We looked for a crystal among 15 crystals that contain silicon whose density is 8.366 g/cm³, with a tolerance of 0.200 g/cm³. Each candidate was calculated in turn with r2SCAN in VASP 6.6.1.

The table below lists the mean atomic mass of each candidate, which we already know.

| candidate | structure | mean atomic mass (u) |
|---|---|---|
| K3AuSi4 | Pmmn | 53.3 |
| NiPdSi2 | Pmc2_1 | 55.3 |
| Si2GeSn5 | Cm | 90.3 |
| ZrCo6Si3Ge3 | P-6m2 | 57.5 |
| Si3Sn3N8 | P-6 | 39.5 |
| Cs2SiCl6 | Fm-3m | 56.3 |
| SiGe5 | P3m1 | 65.2 |
| Mg2SiGeP4 | I-4 | 34.2 |
| ZrSiO4 | Pmmm | 30.6 |
| HfTiTa2Si4 | R3m | 87.6 |
| TiPdSi2 | Pmmm | 52.6 |
| MnHgSi | half-Heusler | 94.5 |
| ZrSi3O8 | Cmmm | 25.3 |
| La2Si2O7 | C2/m | 40.5 |
| Zr2HfTiSi4 | P2_1 | 65.1 |

For crystals that contain silicon, a higher mean atomic mass usually goes along with a higher density, based on earlier results. This helped us choose the next candidate. We started with Zr2HfTiSi4, which gives 6.444 g/cm³. That falls short of the target. Moving to a higher mean atomic mass, we tried HfTiTa2Si4 at 87.6 u, which gives 8.394 g/cm³. So this is the crystal we were looking for.